The question was at which strain along [110] under uniaxial stress the mean nearest-neighbour distance of Nb2CoCu (P4/mmm) reached 2.684 Å, within 0.001 Å. We answered it with MACE-MPA-0 calculations in MACE. Runs were possible only at -3, -2, -1 and 0 %.

First we tried 0 %. That gave 2.694 Å. The current value was too high. The next step followed from the fact that stretching a crystal usually moves its atoms apart. We chose −2 %. It gave 2.675 Å.

A straight line through the last two runs reached the target at about −1.1 %. The nearest available setting was −1 %. It gave 2.684 Å. That met the tolerance. The search was over after three runs.